Search for a target change in volume per atom among yttrium-doped crystals

The search seeks, among 11 yttrium-doped crystals, one with a change in volume per atom of 1.346 % to within 0.100 %, calculating each candidate in turn with PBEsol in VASP 6.6.1.

The distance to the site's neighbours of each candidate, known from earlier calculations, is listed below.

\begin{tabular}{lrrr}
\hline
candidate & crystal structure & defect & mean distance to neighbours (Å) \\
\hline
ScAlO3 & Pnma & Y-doped, cell of 40 atoms & 2.34 \\
Ba3Hf2SnO9 & P4/mmm & Y-doped, cell of 30 atoms & 2.82 \\
KLaO2 & R-3m & Y-doped, cell of 28 atoms & 2.32 \\
Sc2TaNbO8 & P2 & Y-doped, cell of 24 atoms & 2.23 \\
LaAu & Cmcm & Y-doped, cell of 24 atoms & 3.09 \\
Sc2O3 & R-3c & Y-doped, cell of 40 atoms & 2.24 \\
ZrCdO3 & R3c & Y-doped, cell of 30 atoms & 2.24 \\
LaCeO2 & R-3m & Y-doped, cell of 28 atoms & 2.39 \\
SrF2 & fluorite & Y-doped, cell of 24 atoms & 2.29 \\
La3Al11 & Immm & Y-doped, cell of 28 atoms & 3.31 \\
LaSn3 & Cu3Au type & Y-doped, cell of 32 atoms & 3.30 \\
\hline
\end{tabular}

For yttrium-doped crystals, earlier results indicate that the change in volume per atom mostly falls as the distance to the site's neighbours rises: a larger distance to the site's neighbours usually means a smaller change in volume per atom. This informs the selection.

For Y-doped La3Al11, the first candidate, the change in volume per atom comes out as -1.208 %. To raise the result, Y-doped LaCeO2, with a smaller distance to the site's neighbours of 2.39 Å, is calculated next: -1.411 %. Y-doped LaCeO2 moves the result away from the target, so more than distance to the site's neighbours matters. To raise the result, Y-doped Sc2TaNbO8, with a smaller distance to the site's neighbours of 2.23 Å, is calculated next: 2.181 %. A straight line through the last two results puts the target at a distance to the site's neighbours of about 2.27 Å. Of those left, Y-doped SrF2 comes nearest (2.29 Å) and gives -0.378 %. Since the value is too low, Y-doped Sc2O3 follows, with its smaller distance to the site's neighbours of 2.24 Å. The result is 1.331 %. The search ends here, as this crystal fulfils the requirement.